### Tuning the minimum direct gap of ZrSi2O6 (C222) by biaxial strain in the (001) plane

At which biaxial strain in the (001) plane does the minimum direct gap of ZrSi2O6 (C222) reach 5.67 eV, within 0.01 eV? We answer this with r2SCAN calculations in VASP. The settings available for the runs are 0, +1.2, +2.4 and +3.6 %, and no others.

The search opens with a run at 0 %, which gives 5.82 eV. The value from the first run, made at the extreme setting, is too high. With only one direction left, we take +1.2 % next. The result is 5.81 eV.

The last step went the right way but not far enough, so we go further, to +2.4 %. It gives 5.76 eV. A linear estimate based on the last two runs gives +4.6 %. Next is +3.6 %, the closest available setting, with a result of 5.67 eV. This is within the tolerance, so the search ends here.